## Which pressure gives ZrTi2Si2Ge (Cmmm) the wanted lattice parameter a

We search for the pressure that brings the lattice parameter a of ZrTi2Si2Ge (Cmmm) to 3.749 Å, with a tolerance of 0.004 Å. Each run uses PET-OMat-S in UPET. The choice of settings is limited to 0, 5, 10 and 15 GPa.

A first run at 10 GPa returns 3.679 Å.
So far the result is too low. We know that pressure usually shortens the lattice parameters. This points to 0 GPa as the next setting, which gives 3.746 Å.
This falls within the tolerance. The search is complete after two runs.